**Share of Si replaced by Ge as a means to set the lattice parameter c of Si4SnC5 (I-4m2)**

r2SCAN calculations with VASP locate the share of Si replaced by Ge giving Si4SnC5 (I-4m2) a lattice parameter c of 22.7968 Å (tolerance 0.0400 Å). The accessible settings are restricted to 0, 25, 62.5, 87.5 and 100 %.

The run at 62.5 % returns 23.1064 Å. The result lies above the target. To find the direction, we calculate at 87.5 % and obtain 23.3191 Å. From a straight line through the last two points, the target lies near 26 %. The run at 25 %, closest to it, yields 22.7903 Å. With this result within tolerance, the search for 22.7968 Å ends.